Target: a mean nearest-neighbour distance of 2.270 Å for Au2P3 (C2/m), within 0.001 Å, reached by adjusting the strain along [010] under uniaxial stress. Each run is a vdW-DF-cx calculation in SIESTA 5.4.2. The available settings are limited to -1.6, -0.8, 0, +0.8 and +1.6 %.

The search begins at 0 %, which gives 2.272 Å. The value so far is too high. Since stretching a crystal usually moves its atoms apart, -1.6 % was run next. It gave 2.267 Å. A straight line through the last two runs reaches the target at about -0.64 %. The nearest available setting, -0.8 %, gives 2.269 Å. This is within the tolerance of the target, and the search ends.